The Young's modulus of crystals that contain yttrium: a screening study

To identify which of 11 crystals that contain yttrium has a Young's modulus of 77.0 GPa, within 10.0 GPa, candidates are calculated singly with PET-OMAD-S in UPET 0.3.1. The table lists the mean nearest-neighbour distance of the candidates, as obtained in earlier calculations.

| candidate | mean nearest-neighbour distance (Å) |
|---|---|
| Y2AsPO8 (I-4m2) | 1.7467 |
| Y2Sc3InN6 (Cm) | 2.2656 |
| Y2Al2SiGe (Amm2) | 2.7369 |
| NaY2CuS4 (Cmcm) | 2.5319 |
| Y3ScAg4 (Im-3m) | 3.0612 |
| YAlIn2N4 (I4/mmm) | 2.1439 |
| YSc3InN5 (Cm) | 2.2402 |
| YSn3 (Cu3Au type) | 3.2849 |
| K3LaY2Te6 (C2/m) | 3.1761 |
| LuYP2O8 (I-4m2) | 1.6741 |
| YSc3AlN5 (Cm) | 2.1630 |

Among crystals that contain yttrium, those with a larger mean nearest-neighbour distance have mostly had a lower Young's modulus in earlier results, and the search uses this as a guide.

Candidate 1 is LuYP2O8, and the result is 181.3 GPa.

Too high. Moving to a larger mean nearest-neighbour distance, the next candidate is YSc3AlN5 (2.1630 Å), with a result of 318.7 GPa.

The result of YSc3AlN5 did not follow the working rule and moved away from the target. Other factors besides the mean nearest-neighbour distance are involved, and further candidates are calculated. With the result too high, the search turns to a larger mean nearest-neighbour distance. YSn3, with 3.2849 Å, gives 26.0 GPa.

The linear estimate from the last two results is a mean nearest-neighbour distance of about 3.0894 Å. Y3ScAg4, with 3.0612 Å, is the nearest remaining candidate. Its result is 73.8 GPa.

This crystal therefore meets the criterion, and the search stops after four runs.